We looked for the biaxial strain in the (10-10) plane at which the mean nearest-neighbour distance of LaGa3Pd2 (P6/mmm) comes to 2.718 Å, allowing a tolerance of 0.002 Å. Each run used r2SCAN in the unnamed plane-wave code. Bear in mind that we can only look at -1.2, 0, +1.2 and +2.4 %, since those are the settings for which runs can be done here.

At 0 %, the starting point, the result is 2.742 Å. The value so far is too high. Since stretching a crystal usually moves its atoms apart, the next setting to try is −1.2 %, which gives 2.719 Å. This is within the tolerance of the target, so the search stops here after two runs.